# Selecting crystals of space group P4/mmm that contain silicon by their c-axis product of resistivity and mean free path: a worked example

This search goes through 8 crystals of space group P4/mmm that contain silicon to find one with a c-axis product of resistivity and mean free path of 13.7 ×10⁻¹⁶ Ω m², within 0.3 ×10⁻¹⁶ Ω m². Candidates are calculated one by one with PBEsol, using VASP. Before choosing, we collect what is already known. Earlier calculations provide the Fermi velocity for each candidate:

| candidate | mean Fermi velocity (×10⁵ m/s) |
|---|---|
| CoPtSi2 | 5.118 |
| ZrTaSi2 | 4.449 |
| ZrSiC2 | 6.965 |
| ZrVSi2 | 2.929 |
| Pd2SiGe | 6.631 |
| HfNbSi2 | 3.997 |
| Ir2SiGe | 5.924 |
| NiRuSi2 | 4.779 |

To decide which candidate to try, we use what is known about crystals of space group P4/mmm that contain silicon. Earlier results show that those with a higher Fermi velocity mostly have a smaller c-axis product of resistivity and mean free path.

Starting with Ir2SiGe, we obtain 7.0 ×10⁻¹⁶ Ω m². To raise the result, we choose a lower Fermi velocity. The candidate ZrTaSi2 (4.449 ×10⁵ m/s) gives 13.8 ×10⁻¹⁶ Ω m². The target is met by ZrTaSi2, with 13.8 ×10⁻¹⁶ Ω m².